## A search among crystals of space group Pm for a target formation energy

Among 11 crystals of space group Pm, one with a formation energy of -0.1375 eV/atom within 0.0300 eV/atom is sought. Candidates are calculated one after the other with LDA using SIESTA. The mean nearest-neighbour distance of each candidate is known from earlier calculations and is listed in the following table.

| candidate | mean nearest-neighbour distance (Å) |
|---|---|
| AlGa2In5Te3Se5 | 2.601 |
| TaPtAs2I2 | 2.616 |
| Mg2In2HgPb | 2.980 |
| LiInBi7SbTe14 | 3.018 |
| HfTiNbWO8 | 1.974 |
| ZrHfCoP | 2.436 |
| Ni2PdIrGe4 | 2.376 |
| Ag3Pd3Sn2 | 2.751 |
| TaPtSeS3 | 2.414 |
| W2Mo2Te6SeS | 2.591 |
| W2Sn2Se7S | 2.546 |

The choice of candidates draws on earlier results for crystals of space group Pm, which indicate that a larger mean nearest-neighbour distance mostly goes together with a higher formation energy. For W2Sn2Se7S, the first crystal considered, the formation energy comes out as -0.3626 eV/atom. Since the result falls short of the target, the next candidate is chosen with a larger mean nearest-neighbour distance. This is TaPtAs2I2, with a mean nearest-neighbour distance of 2.616 Å, and its calculation yields -0.3273 eV/atom. A linear estimate from the last two results puts the target near a mean nearest-neighbour distance of 2.992 Å. The closest remaining candidate is Mg2In2HgPb (2.980 Å), which yields -0.1270 eV/atom. As this value is within the tolerance of the target, the search is concluded, and this crystal is the one sought.